# Searching crystals that contain lead for a chosen volume per atom

To find a volume per atom of 35.255 Å³, within 0.900 Å³, among 14 crystals that contain lead, we evaluate the candidates one at a time with PBEsol in VASP 6.6.1. The table below lists the mean atomic mass of each candidate, which is already known.

| candidate | mean atomic mass (u) |
|---|---|
| SrZrHfPbO6 (F-43m) | 66 |
| Pb3TeSe2 (P2_1/m) | 151 |
| Sr2RuPbO6 (I4/m) | 58 |
| Sc2SnPbO6 (P4/mmm) | 51 |
| NaPbAs (P4_2/mmc) | 102 |
| Sc2Pd2Pb (P4/mbm) | 102 |
| BaPbBr6 (R-3m) | 103 |
| PbCl2 (rutile) | 93 |
| Hg4PbTe4Se (R3m) | 160 |
| SnPbO3 (P4mm) | 75 |
| Hg2Pb2Te2SeS (Pmm2) | 148 |
| Ag3Pb (Fm-3m) | 133 |
| SiGePb2O8 (I-4) | 54 |
| PbBiO3 (cubic perovskite) | 93 |

Among crystals that contain lead, a higher mean atomic mass mostly goes with a larger volume per atom, as earlier results show. The search uses this to pick candidates.

For the first candidate, SrZrHfPbO6, the calculation gives 13.987 Å³. To raise the result, the next candidate is Hg2Pb2Te2SeS, whose mean atomic mass of 148 u is higher. It gives 35.544 Å³. The search therefore ends with this crystal, after two runs.